Calculations with r2SCAN in the unnamed plane-wave code tell us at which share of Sc replaced by La the volume per atom of Sc (hcp) equals 36.7 Å³ within 0.4 Å³. The available runs use 0, 12.5, 50, 87.5 and 100 %, and nothing lies in between.

The first run, at 87.5 %, gives 35.9 Å³.

The value is too low, but one run cannot tell us the direction. So we try 100 % and obtain 38.0 Å³. Neither 87.5 % nor 100 % reaches the target within the tolerance, although their results lie on either side of 36.7 Å³, and no setting exists between them. The search therefore reports 87.5 %, the closer of the two, with 35.9 Å³. Connecting the two results by a straight line gives about 92 % for the target.